Search over 12 films that contain tin for a work function of 4.092 eV, within 0.030 eV. One PBEsol calculation per candidate, run in VASP 6.6.1.

Known mean nearest-neighbour distances of the candidates, from earlier calculations:

| candidate | crystal structure | film | mean nearest-neighbour distance (Å) |
|---|---|---|---|
| LaSn2(100) | Cmmm | 6.8 Å | 3.21 |
| ZnSnSb2(001) | P-4m2 | 18.8 Å | 2.87 |
| SiGeSn2(010) | Fmm2 | 10.5 Å | 2.62 |
| AuSn4(110) | Ccce | 5.7 Å | 2.77 |
| Na6ZnSn2(010) | C2/m | 8.1 Å | 2.91 |
| CuAuSn(001) | – | 13 Å, Sn at the surface | 2.70 |
| Cd2SnTeSe2(11-20) | P-3m1 | 8.3 Å | 2.71 |
| InSn(010) | C2/m | 11.5 Å | 3.16 |
| AuSnBi(111) | – | 8 Å, Sn at the surface | 3.00 |
| CuAu2Sn(10-10) | – | 8 Å, Cu at the surface | 2.59 |
| CdSnSe2(110) | P4/mmm | 11.6 Å | 2.77 |
| GeSnSb2Te5(010) | Cm | 9.1 Å | 2.86 |

Among films that contain tin, a larger mean nearest-neighbour distance has mostly gone with a smaller work function in earlier results. The search uses this to pick candidates. Run 1, AuSn4(110): 4.312 eV. Too high, so a crystal with a larger mean nearest-neighbour distance is next: GeSnSb2Te5(010) (mean nearest-neighbour distance 2.86 Å). It gives 4.501 eV. GeSnSb2Te5(010) went the wrong way despite its mean nearest-neighbour distance, so the mean nearest-neighbour distance alone does not decide. Continuing. To bring the value down, AuSnBi(111) is chosen for its larger mean nearest-neighbour distance (3.00 Å). Result: 4.088 eV. This crystal matches the target within the tolerance, which ends the search after three runs.